The aim is the share of Cl replaced by I that brings the mean nearest-neighbour distance of Cs2SnPbCl6 (P4/mmm) to 3.3439 Å, within 0.0200 Å. Calculations with PET-OMat-S in UPET 0.3.1 answer this. The accessible settings are limited to 0, 16.7, 50, 83.3 and 100 %.

The first run, at 100 %, gives 3.4208 Å. The first run, at the limit of the available settings, gave too high a value. Only the settings on one side are left, and 50 % is tried next: 3.1702 Å. A linear estimate from the last two runs puts the target at about 85 %. The nearest setting available is 83.3 %, which gives 3.3347 Å. This lies within tolerance, so the search stops after three runs.